### Finding the strain along [001] under uniaxial stress that gives TaNb3Ga4O16 (C2) the wanted minimum direct gap

The goal is a minimum direct gap of 3.777 eV for TaNb3Ga4O16 (C2), with a tolerance of 0.004 eV, and the setting we vary is the strain along [001] under uniaxial stress. Each run is an SCAN calculation in VASP 6.6.1. Just so it's clear, the relaxation of the structures was done earlier, with HSE06. The set of possible runs is limited to -3.6, -2.4, -1.2 and 0 %.

We start at -1.2 % and get 3.840 eV. The result is too high. To find out which direction helps, we make a second run at -2.4 %, which comes out at 3.811 eV. A straight line through the last two results hits the target at roughly -3.8 %. The nearest setting to that is -3.6 %, which gives 3.776 eV. So the result falls within the tolerance, and the search is finished after three runs.